Which of 14 films with (111) faces has a maximum atomic spin moment of 3.59 μB, within 0.10 μB? We calculate the maximum atomic spin moment with PBEsol in FLEUR MaX-R8.1, one candidate at a time. Before these calculations, we relax the crystal structures with PBE.

For each candidate, the density of states near the Fermi level is already known from previous calculations. The table collects these values.

```json
[
  {"candidate": "Fe3Pt(111)", "crystal structure": "–", "film": "9 Å, Fe at the surface", "DOS within 0.2 eV of the Fermi level (states/eV per atom)": 1.22},
  {"candidate": "Ni3Pd(111)", "crystal structure": "–", "film": "8 Å, Ni at the surface", "DOS within 0.2 eV of the Fermi level (states/eV per atom)": 1.84},
  {"candidate": "PtRh(111)", "crystal structure": "–", "film": "9 Å, Rh at the surface", "DOS within 0.2 eV of the Fermi level (states/eV per atom)": 2.08},
  {"candidate": "Ni3Cu3Pd2(111)", "crystal structure": "–", "film": "8 Å, Cu at the surface", "DOS within 0.2 eV of the Fermi level (states/eV per atom)": 1.27},
  {"candidate": "Ni2Cu(111)", "crystal structure": "–", "film": "12 Å, Cu at the surface", "DOS within 0.2 eV of the Fermi level (states/eV per atom)": 1.32},
  {"candidate": "FeNi3(111)", "crystal structure": "Cu3Au type", "film": "6.1 Å", "DOS within 0.2 eV of the Fermi level (states/eV per atom)": 0.95},
  {"candidate": "Ni(111)", "crystal structure": "fcc", "film": "4.1 Å", "DOS within 0.2 eV of the Fermi level (states/eV per atom)": 2.00},
  {"candidate": "Fe3Pd(111)", "crystal structure": "Cu3Au type", "film": "8.6 Å", "DOS within 0.2 eV of the Fermi level (states/eV per atom)": 1.23},
  {"candidate": "Ni6PtGe(111)", "crystal structure": "–", "film": "8 Å, Ge at the surface", "DOS within 0.2 eV of the Fermi level (states/eV per atom)": 1.58},
  {"candidate": "Ni3Au3Pd2(111)", "crystal structure": "–", "film": "8 Å, Au at the surface", "DOS within 0.2 eV of the Fermi level (states/eV per atom)": 1.25},
  {"candidate": "Fe3Pt2Os3(111)", "crystal structure": "–", "film": "9 Å, Os at the surface", "DOS within 0.2 eV of the Fermi level (states/eV per atom)": 1.08},
  {"candidate": "MnZn3(111)", "crystal structure": "Cu3Au type", "film": "8.8 Å", "DOS within 0.2 eV of the Fermi level (states/eV per atom)": 0.58},
  {"candidate": "Ni2Cu3(111)", "crystal structure": "–", "film": "10 Å, Ni at the surface", "DOS within 0.2 eV of the Fermi level (states/eV per atom)": 1.04},
  {"candidate": "Ni2Pd(111)", "crystal structure": "–", "film": "12 Å, Pd at the surface", "DOS within 0.2 eV of the Fermi level (states/eV per atom)": 1.52}
]
```

The choice of the next candidate follows a trend seen in earlier results for films with (111) faces: a higher density of states near the Fermi level mostly comes with a smaller maximum atomic spin moment. We begin with Ni3Au3Pd2(111), which gives 0.77 μB. The value lies below the target. We therefore choose MnZn3(111), with a lower density of states near the Fermi level of 0.58 states/eV per atom, and obtain 3.59 μB. Here the result agrees with the target of 3.59 μB, which identifies this crystal as the one sought.